This search looked for a crystal among 8 crystals of space group Cmm2 whose maximum atomic spin moment was 3.13 μB to within 0.20 μB. Each candidate was calculated separately with r2SCAN in the unnamed code.

For each candidate, mean nearest-neighbour distance was available from earlier calculations and is shown here.

```
candidate	mean nearest-neighbour distance (Å)
KEuCu5Pd5	2.605
Nb2VWO8	1.966
Mn4Ni7Pt5	2.570
KEuAg5Pd5	2.818
FeCu3Se2S2	2.279
Fe4Ni7Pt5	2.546
MnCu3Se2S2	2.261
TiNb2VO8	1.966
```

In earlier results for crystals of space group Cmm2, a larger maximum atomic spin moment was mostly found where the mean nearest-neighbour distance was larger. This trend guided the search.

The first calculation, for Fe4Ni7Pt5, gave 3.38 μB. Since the last result exceeded the target, FeCu3Se2S2 was tried next, as its mean nearest-neighbour distance of 2.279 Å was smaller. It gave 3.03 μB. This crystal met the tolerance, and the search ended with it. In total, two runs were made.